Searching crystals of three elements for a target effective hole mass

Using PBEsol in VASP 6.6.1, I calculate the effective hole mass of 10 crystals of three elements one at a time until one gives 1.435 mₑ within 0.050 mₑ. The table gives the minimum direct gap of each candidate, taken from earlier calculations.

| candidate | structure | minimum direct gap (eV) |
|---|---|---|
| LaAlO3 | P-3m1 | 2.8 |
| Al4GaSb5 | I-4 | 1.1 |
| WPbO4 | I4_1/a | 3.2 |
| ZnCdCl4 | I-4 | 3.5 |
| ZnHgS2 | Cm | 0.5 |
| Cs2SeCl6 | Fm-3m | 2.8 |
| LaAlSe3 | R-3c | 0.6 |
| Al3InSb4 | P-4m2 | 0.9 |
| MgCdO2 | Pmmn | 1.6 |
| YAlP2 | P3m1 | 1.5 |

Earlier results for crystals of three elements show that those with a larger minimum direct gap mostly have a larger effective hole mass. I used this to choose among the candidates.

My first calculation is for LaAlSe3 and gives 0.303 mₑ.

To bring the value up, I pick LaAlO3, with a larger minimum direct gap (2.8 eV), and get 1.431 mₑ.

It matches the target of 1.435 mₑ, so the search ends with this crystal.